We sought the share of O replaced by N at which the density of states near the Fermi level of VO (rock salt) reaches 0.794 states/eV per atom, within 0.010 states/eV per atom. The density of states near the Fermi level was calculated with LDA in FLEUR MaX-R8.1. Only 0, 50, 75 and 100 % are available as settings for the runs.

A first calculation at 75 % yields 0.838 states/eV per atom.

Too high. The next run, at 50 %, shows which way to go: it gives 0.921 states/eV per atom.

A straight line through the last two runs points to about 88 %. The run at 100 %, the nearest setting, gives 0.768 states/eV per atom.

75 % and 100 % are adjacent settings, and the target of 0.794 states/eV per atom falls between their results. Neither result lies within the tolerance. The search therefore ends without a match. The nearest result is 0.768 states/eV per atom, from 100 %. By linear interpolation, the target would be reached near 91 %.